We look for a crystal with an effective electron mass of 0.216 mₑ, allowing 0.010 mₑ, among 10 crystals that contain indium. One candidate at a time is calculated with rSCAN in VASP. Earlier calculations give the band gap for every candidate, as listed below.

| candidate | band gap (eV) |
|---|---|
| AlIn3O4 (Amm2) | 1.7 |
| AlInO3 (C2/m) | 2.9 |
| InBP2 (P-4m2) | 0.5 |
| InAlN2 (P3m1) | 1.4 |
| ScIn2N3 (P3m1) | 1.0 |
| Al3Ga3In2N8 (Pm) | 1.5 |
| Rb2NaInF6 (Fm-3m) | 6.4 |
| YIn2N3 (P-3m1) | 1.4 |
| Al3InAs4 (R3m) | 1.4 |
| Sc2GaInO6 (P-6m2) | 2.9 |

For crystals that contain indium, previous results suggest a simple guide: where the band gap is larger, the effective electron mass is mostly larger as well. The candidates are picked with this in mind.

The search starts with InAlN2, which gives 0.177 mₑ.

The result falls short, and the next choice is AlIn3O4, whose band gap of 1.7 eV is larger. It yields 0.221 mₑ.

The search ends with this crystal, after two runs.